## Setting the density of CaMg3Se4 (Cm) by adjusting the pressure

Here I determine the pressure at which CaMg3Se4 (Cm) reaches a density of 3.43 g/cm³, within 0.02 g/cm³, by calculation with HSE06 in the unnamed code. The settings available to me are 0, 1, 2 and 3 GPa, and nothing in between.

Starting at 0 GPa, I get 3.12 g/cm³. The result is too low. I know that pressure raises the density, so the next setting is 1 GPa. It gives 3.44 g/cm³. The result lies within the tolerance, and I end the search.